**Solution: choosing one of the crystals of four elements by its maximum zone-centre phonon frequency without LO shift**

I want to find, among 14 crystals of four elements, one with a maximum zone-centre phonon frequency without LO shift of 1098.12 cm⁻¹ within 20.00 cm⁻¹. Each candidate is calculated separately with SevenNet-0 in SevenNet.

I use the known mean atomic mass of the candidates, given in the following table.

<table>
<tr><th>candidate</th><th>structure</th><th>mean atomic mass (u)</th></tr>
<tr><td>Ba2ScRuO6</td><td>Fm-3m</td><td>51.7</td></tr>
<tr><td>LaMgTiO4</td><td>I4mm</td><td>39.3</td></tr>
<tr><td>Ba2LaRuO6</td><td>R-3</td><td>61.1</td></tr>
<tr><td>TiNbCrN3</td><td>P3m1</td><td>39.1</td></tr>
<tr><td>Ti3TaAl6Ni2</td><td>P2/m</td><td>50.3</td></tr>
<tr><td>Sr2TiNbO6</td><td>P4/mmm</td><td>41.2</td></tr>
<tr><td>LaTiSeO2</td><td>P4/mmm</td><td>59.5</td></tr>
<tr><td>Hg3Pb3Te5S</td><td>Pmmm</td><td>157.8</td></tr>
<tr><td>ZnAg2PbS4</td><td>I-42m</td><td>77.1</td></tr>
<tr><td>SiGe2SnO8</td><td>P3</td><td>35.0</td></tr>
<tr><td>Co3W3Si2Ge</td><td>P-62m</td><td>95.2</td></tr>
<tr><td>LaLuSc2O6</td><td>R32</td><td>50.0</td></tr>
<tr><td>TiAl2CoNi2</td><td>P3m1</td><td>46.4</td></tr>
<tr><td>Al2In4Sb5N</td><td>P3m1</td><td>94.7</td></tr>
</table>

Earlier results for crystals of four elements show that those with a higher mean atomic mass mostly have a lower maximum zone-centre phonon frequency without LO shift. I use this to choose the next candidate. I begin with TiNbCrN3 and get a maximum zone-centre phonon frequency without LO shift of 619.07 cm⁻¹. To bring the value up I need a lower mean atomic mass, so I calculate SiGe2SnO8 (35.0 u) and find 1091.17 cm⁻¹. This crystal is the answer, and I need no further candidates.